**Films that contain aluminium: picking a crystal by its work function**

Which of 15 films that contain aluminium has a work function of 4.793 eV, within 0.030 eV? You calculate the work function for one candidate at a time with PBEsol in GPAW.

The following table shows, for each candidate, the mean nearest-neighbour distance that earlier calculations report.

| candidate | crystal structure | film | mean nearest-neighbour distance (Å) |
|---|---|---|---|
| Al5Mo(10-10) | P6_322 | 8.5 Å | 2.667 |
| Al4RuOs(110) | C2/m | 11.8 Å | 2.550 |
| AlInBAs3(100) | Imm2 | 7.6 Å | 2.304 |
| NbAl6W(010) | C2/m | 3.9 Å | 2.612 |
| ZrAl3(100) | I4/mmm | 10.0 Å | 2.817 |
| Al4Pt(110) | I4/m | 13.1 Å | 2.576 |
| LuAlNiRe(110) | F-43m | 8.9 Å | 2.548 |
| Al4CuRu(100) | P2_1/m | 4.1 Å | 2.444 |
| Ti3Al(0001) | P6_3/mmc | 6.9 Å | 2.775 |
| SrAl4(100) | I4/mmm | 4.4 Å | 2.815 |
| TiAl2(010) | Pmmn | 9.4 Å | 2.755 |
| AlPt(110) | CsCl type | 8.6 Å | 2.580 |
| AlCuAg2(010) | Cm | 5.9 Å | 2.521 |
| Al5CoNi(010) | Cm | 7.0 Å | 2.417 |
| LuAl3(0001) | P6_3/mmc | 9.2 Å | 2.827 |

Earlier results for films that contain aluminium show that a larger mean nearest-neighbour distance mostly goes with a smaller work function. We use this to choose the next candidate.

For ZrAl3(100), the first candidate, you obtain 4.317 eV.

The value is too low. Next is AlPt(110), whose mean nearest-neighbour distance of 2.580 Å is smaller, and the result is 4.783 eV.

That matches the target of 4.793 eV, and the search ends after two runs.